### Picking from crystals that contain lanthanum a crystal with the right minimum direct gap

To find a crystal with a minimum direct gap of 2.6 eV (within 0.1 eV) among 11 crystals that contain lanthanum, I ran LDA calculations in Quantum ESPRESSO, one candidate after another. Bear in mind that the structures were relaxed with a different method, r2SCAN, before these runs. We already have the mean atomic mass for all of them, as listed here.

| candidate | mean atomic mass (u) |
|---|---|
| LaHfNO2 (I2_12_12_1) | 72.7 |
| La3SiI5 (P-1) | 119.9 |
| LaVO4 (I4_1/amd) | 42.3 |
| LaYMgO4 (I4mm) | 45.2 |
| La2BeSb2Te (P-6m2) | 109.7 |
| LaNbO4 (I4_1/a) | 49.3 |
| KLaZrTiO6 (I-4) | 41.3 |
| LaScB2O6 (R-3) | 30.1 |
| La3AlO6 (Amm2) | 54.0 |
| NaLaZrHfO6 (I-4) | 52.8 |
| La2CdS4 (spinel) | 74.1 |

For crystals that contain lanthanum, previous results suggest that where the mean atomic mass is higher, the minimum direct gap is mostly smaller. I let that guide the search.

1. The search began with LaVO4, giving 3.0 eV.
2. Being above the target, this pointed towards a higher mean atomic mass, so I took LaNbO4 next, with a mean atomic mass of 49.3 u, and got 4.2 eV.
3. LaNbO4 went the wrong way, contrary to the rule of thumb, which shows that the mean atomic mass is not the whole story. Since the result is above the target, I picked LaHfNO2, whose mean atomic mass is higher, at 72.7 u. It came out at 2.6 eV.

So this is the crystal in question, and the search ended after three runs.